Among 9 crystals of three elements, one with a formation energy of -0.31 eV/atom within 0.06 eV/atom is searched for. Each candidate is calculated in turn with PBEsol using Quantum ESPRESSO. Known values of the mean atomic mass for all candidates are as follows.

\begin{tabular}{lrr}
\hline
candidate & structure & mean atomic mass (u) \\
\hline
Al5CoNi4 & P4/mmm & 43 \\
TiNb3C4 & Pm-3m & 47 \\
MnNi2Si & P4\_2/mmc & 50 \\
Zn5CdTe6 & P31m & 100 \\
LiMo2O4 & spinel & 38 \\
MgCdO2 & Pm & 42 \\
TiMo3N4 & P2/m & 49 \\
Cr8CN3 & C222 & 39 \\
GeSnO4 & Pnc2 & 43 \\
\hline
\end{tabular}

Among crystals of three elements, a higher mean atomic mass has mostly been found together with a higher formation energy in earlier calculations, and the search is guided accordingly.

1. The first candidate is TiMo3N4, with a formation energy of -0.94 eV/atom.
2. The result is too low. MnNi2Si, whose mean atomic mass is higher at 50 u, follows and gives -0.29 eV/atom.

This crystal is therefore the one that was sought, and the search ends.